## Adjusting thickness of a film with (100) faces to reach a target surface energy for NiRhAs (P4/nmm)

To identify the thickness of a film with (100) faces giving a surface energy of 1.756 J/m² (tolerance 0.005 J/m²) for NiRhAs (P4/nmm), we performed PBEsol calculations in VASP at several settings. Runs are available at 3.6, 5.3, 7.1 and 8.9 Å and at no other settings.

A calculation at 3.6 Å gives a value of 1.640 J/m². An undershoot at the very first run, which used the outermost setting, leaves a single direction open. Moving one step in that direction, to 7.1 Å, gives 1.767 J/m². Since the target is bracketed by the runs at 3.6 Å and 7.1 Å, the next calculation was made at 5.3 Å, within this interval, and yields 1.754 J/m². With the target of 1.756 J/m² now matched within the tolerance, the search ends after three runs.

A full record of the runs, in the order in which they were made, is given below.

| thickness (Å) | surface energy (J/m²) |
|---|---|
| 3.6 | 1.640 |
| 7.1 | 1.767 |
| 5.3 | 1.754 |